Goal for GaN (wurtzite): find the biaxial strain in the (11-20) plane that gives a maximum zone-centre phonon frequency without LO shift of 897.10 cm⁻¹, to within 3.00 cm⁻¹. Runs are done in LAMMPS at the Stillinger-Weber level. The available settings are -3, -1.5, 0, +1.5 and +3 %, and no others can be run.

First run at 0 %: 866.56 cm⁻¹.

Too low so far, and one run does not show which way to go. A second run at -1.5 % gives 881.65 cm⁻¹.

A straight line through the last two runs reaches the target at about -3.0 %. The nearest available setting is -3 %, which gives 895.37 cm⁻¹.

Close enough to 897.10 cm⁻¹. Stopped after three runs.

All runs described above are listed below in the order they were made.

```
strain (%)  max. phonon at Γ, no LO shift (cm⁻¹)
0                                         866.56
-1.5                                      881.65
-3                                        895.37
```